Which of 13 crystals that contain molybdenum has a shear modulus of 66.0 GPa, within 6.0 GPa? We calculate the shear modulus with PET-OMAD-S in UPET 0.3.1, one candidate at a time. We know the volume per atom of each candidate from earlier calculations, and the table shows these values.

\begin{tabular}{lrr}
\hline
candidate & structure & volume per atom (Å³) \\
\hline
ScNbVMo & Pm & 16.386 \\
Nb2WMoAs4 & Pmm2 & 16.424 \\
NbIr6Mo & P-6m2 & 14.395 \\
TiPtMo6 & Pm-3 & 15.377 \\
MoP & WC type & 14.075 \\
MoSiAs & P4/nmm & 15.075 \\
NbMo & CsCl type & 16.292 \\
WMo3N4 & C2/m & 9.833 \\
NiMo3 & Cu3Au type & 14.019 \\
W4MoN5 & P-6m2 & 10.064 \\
BaSrWMoO8 & I-4 & 15.446 \\
HfMoN2 & C2/m & 10.790 \\
TiRu2Mo & P4/mmm & 14.205 \\
\hline
\end{tabular}

Earlier results for crystals that contain molybdenum guide the search. In these crystals, the shear modulus is mostly lower when the volume per atom is larger.

Starting with WMo3N4, we find a shear modulus of 200.4 GPa. Since the value is too high, we choose BaSrWMoO8, with a larger volume per atom of 15.446 Å³. The calculation gives 27.4 GPa. A linear estimate gives a volume per atom of about 14.194 Å³. TiRu2Mo comes nearest among the remaining candidates, with 14.205 Å³, and its result is 104.5 GPa. From a straight line through the last two results, the target corresponds to a volume per atom of about 14.825 Å³. Of the crystals left, MoSiAs (15.075 Å³) fits best and returns 67.2 GPa. That matches the target of 66.0 GPa, and the search stops after four runs.